At which biaxial strain in the (111) plane does the minimum direct gap of Li2S (antifluorite) reach 5.782 eV, within 0.020 eV? You answer this with G0W0@PBE calculations in VASP. A separate PBEsol relaxation fixed the crystal structures before this step. You can run the calculation only at -2.4, -1.2, 0, +1.2 and +2.4 %.

Run one uses 0 % and returns 6.072 eV. Too high, and with only one point you cannot tell the direction. The next run, at +2.4 %, gives 5.772 eV. The value is within the tolerance, and the search ends after two runs.